We look for the biaxial strain in the (0001) plane at which BN (P6_3/mmc) has a band gap of 3.69 eV. A result within 0.01 eV of this counts as a match. All runs use optB88-vdW in CP2K 2026.2. Before we look for an answer, keep in mind that calculations can only be run at a fixed set of settings, namely -0.5, 0, +0.5 and +1 %.

Our first calculation is at 0 %, and the result is 3.65 eV. The result is lower than we want, but one run cannot tell us the direction to take. We therefore make a second run at +1 %, which gives 3.57 eV. If we draw a straight line through the last two results, it meets the target at roughly -0.50 %. We take the closest available setting, -0.5 %, and get 3.69 eV. This is within the tolerance, so we stop. In total the search needed three runs.

To keep track of the steps, all runs are collected here in the order they were carried out.

```
strain (%)  band gap (eV)
0                    3.65
1                    3.57
-0.5                 3.69
```